Calculations with PBE, run in CP2K 2026.2, are used here to find the pressure that brings the change in volume per atom of Rb2Sn2H5Br (P4/mmm) to -14.05 % within 0.40 %. Runs are possible at 1, 2, 3 and 4 GPa, and at no other settings.

To begin with, a calculation at 2 GPa yields -8.81 %. That is too high, and one run does not show which way to go, so a second run is made at 1 GPa. It gives -5.23 %.

By a linear estimate from the last two runs, the target lies near 3.5 GPa. The run at 3 GPa, the nearest setting available, gives -11.63 %. The last two points, joined by a straight line, suggest about 3.8 GPa. Taking the nearest setting, 4 GPa, the result is -14.01 %. Close enough: the search is complete.